## Finding the biaxial strain in the (0001) plane that gives Ba2N (R-3m) a chosen Fermi velocity

Using Quantum ESPRESSO 7.5 with revPBE, we search for the biaxial strain in the (0001) plane at which the Fermi velocity of Ba2N (R-3m) equals 2.86 ×10⁵ m/s to within 0.01 ×10⁵ m/s. The crystal structures were not relaxed with the same method. That step had already been done with r2SCAN. Only the following settings can be computed: -2.4, -1.2, 0, +1.2 and +2.4 %.

We start with -2.4 % and obtain 2.81 ×10⁵ m/s. Since the first run sat at an extreme setting and gave too low a value, only one direction is left to search. The next run used 0 %. It gave 2.86 ×10⁵ m/s. This value is close enough to the target, so the search is finished.